Picking one of the films with (0001) faces that contain germanium by its work function

This page tracks a search through 11 films with (0001) faces that contain germanium for a work function of 4.8 eV within 0.1 eV, with each candidate calculated separately in GPAW at the PBEsol level. The table below collects the mean nearest-neighbour distance for every candidate, taken from earlier calculations.

```
candidate        crystal structure                               film  mean nearest-neighbour distance (Å)
Fe3Ge(0001)               P6_3/mmc                              6.2 Å                                2.485
Ta5Al4Ge6(0001)                  –            11 Å, Al at the surface                                2.636
TaVGe4(0001)                     –              9 Å, V at the surface                                2.572
Ge2Sn2F(0001)                    –   14 Å, H-capped, F at the surface                                2.285
GePb(0001)                       –            12 Å, Ge at the surface                                3.044
NbGe2(0001)                 P6_222                             11.3 Å                                2.624
Ge(0001)                  P6_3/mmc                              7.4 Å                                2.770
Ge2Sn2Br(0001)                   –  14 Å, H-capped, Br at the surface                                2.509
TaGe2(0001)                 P6_222                              4.5 Å                                2.622
Ta5Ge6As4(0001)                  –            11 Å, As at the surface                                2.636
TaNbGe4(0001)                    –             9 Å, Nb at the surface                                2.630
```

For films with (0001) faces that contain germanium, earlier results suggest that the mean nearest-neighbour distance and the work function mostly move in opposite directions, so those with a larger mean nearest-neighbour distance tend to have a smaller work function. This guides the choice.

1. A first calculation for Ge2Sn2F(0001) gives a work function of 7.2 eV.
2. That is too high, so a crystal with a larger mean nearest-neighbour distance is next: Ge(0001), whose mean nearest-neighbour distance is 2.770 Å. It gives 3.9 eV.
3. Below target. The next choice is TaVGe4(0001), with a smaller mean nearest-neighbour distance of 2.572 Å. Its result is 4.5 eV.
4. A straight line through the last two results puts the target at a mean nearest-neighbour distance of about 2.473 Å. Of the remaining candidates, Fe3Ge(0001) comes nearest with 2.485 Å, and it gives 4.8 eV.

This is the crystal we were looking for, so the search ends here, after four runs.